The search concerned VNiF (R3m): at which biaxial strain in the (0001) plane would its Fermi velocity be 2.655 ×10⁵ m/s, within 0.010 ×10⁵ m/s? It was carried out with PBE in VASP. Only the settings -2.25, -1.5, -0.75 and 0 % were open to calculation.

The first run, at 0 %, gave 2.550 ×10⁵ m/s. The opening run sat at the limit of the available settings and fell short of the target. With every remaining setting lying on one side, -0.75 % followed and gave 2.620 ×10⁵ m/s. Moving further in the same direction, to -2.25 %, gave 2.750 ×10⁵ m/s, since the last step had not gone far enough. The last two runs, joined by a straight line, pointed to about -1.15 %. The next run was therefore made at -1.5 %, the nearest setting available, and gave 2.687 ×10⁵ m/s. Although the target of 2.655 ×10⁵ m/s lay between the results of the adjacent settings -1.5 % and -0.75 %, neither result fell within the tolerance. -1.5 % came closest, giving 2.687 ×10⁵ m/s. Interpolating linearly between the two results, the target would have been reached at about -1.14 %.